At which thickness of a film with (111) faces would the ionisation energy of Mg2Sn (antifluorite) come to 3.54 eV, within 0.02 eV? We answered this with PBEsol runs in GPAW 26.7.0. The search was limited to the settings for which runs were possible, namely 3.9, 7.8, 11.7 and 15.6 Å.

A first run at 15.6 Å gave 3.36 eV. With the first run at one end of the range and its value too low, the remaining settings all lay on one side. We ran 11.7 Å next and obtained 3.42 eV. The change was in the right direction but too small, so we went on to 7.8 Å, which gave 3.54 eV. The value was within the tolerance, which ended the search.